Search across 12 point defects in crystals that contain carbon. Target change in volume per atom: -8.3 % ± 0.3 %. Each candidate is run with PBE in GPAW 26.7.0. For each candidate, distance to the site's neighbours is already known from earlier calculations:

| candidate | crystal structure | defect | mean distance to neighbours (Å) |
|---|---|---|---|
| ZrTa5C6 | P-3m1 | 6.67% Sc | 2.276 |
| Ge7C | P-43m | As-doped, cell of 32 atoms | 2.597 |
| Si6GeC | R3 | Sb-doped, cell of 32 atoms | 2.468 |
| Hf5Al2C3 | R-3m | S-doped, cell of 30 atoms | 2.441 |
| SnC | zinc blende | 12.5% B | 1.833 |
| SiPbC2 | R3m | In-doped, −1% biaxial strain in the (0001) plane, cell of 28 atoms | 2.187 |
| TaNb3C2 | P3m1 | O-doped, cell of 24 atoms | 2.228 |
| Ti3InC | Pm-3m | 25% Mg | 3.003 |
| ZnGeSeC | R3m | Cl-doped, cell of 28 atoms | 2.522 |
| Hf2Ti2CN | Pm | 25% V | 2.095 |
| ZrTaC2 | R-3m | Hf-doped, cell of 28 atoms | 2.319 |
| NbSiC2 | P3m1 | 11.1% Bi | 2.357 |

Guide for the selection: in earlier results for point defects in crystals that contain carbon, distances to the site's neighbours and changes in volume per atom mostly rise together. The first crystal calculated is NbSiC2 with 11.1% Bi, with a change in volume per atom of 3.7 %. The result is above target, so SnC with 12.5% B, with a smaller distance to the site's neighbours of 1.833 Å, is next. It gives -8.1 %. This crystal meets the target within tolerance. The search stops here.